## Biaxial strain in the (0001) plane required for a given density of ZrHfWMo3 (R3m)

Target: density of ZrHfWMo3 (R3m) equal to 11.71 g/cm³ ± 0.03 g/cm³, varying the biaxial strain in the (0001) plane. Method: PBEsol, run in the unnamed code. Only the settings -3, -1.5, 0, +1.5 and +3 % can be computed.

Starting at 0 %, the result is 11.55 g/cm³. It is known that stretching a crystal usually lowers its density. With the present value too low, the next run uses -1.5 % and gives 11.73 g/cm³. The deviation from 11.71 g/cm³ is within the tolerance. The search is complete after two runs. Exact 11.71 g/cm³: about -1.33 %, by interpolation between runs.